Using PBEsol in Quantum ESPRESSO, we search for the strain along [0001] under uniaxial stress that brings the uniaxial stress of ZrTaNb2N4 (P-6m2) to −9.461 GPa, accepting any result within 2.000 GPa. The calculations can be done at -3, -1.5, +1.5 and +3 % and at no other settings.

Our first calculation was done at +3 %. It gives 16.754 GPa. Our current value was too high. Physics helps here: more stretching needs more tensile stress. That fixes the side of the next setting, +1.5 %, and the run there gave 8.645 GPa. Drawing a straight line through the last two results puts the target at roughly −1.8 %. The next run was therefore at −1.5 %, the nearest available setting, and gives −8.993 GPa. This result is inside the tolerance, so the search is complete.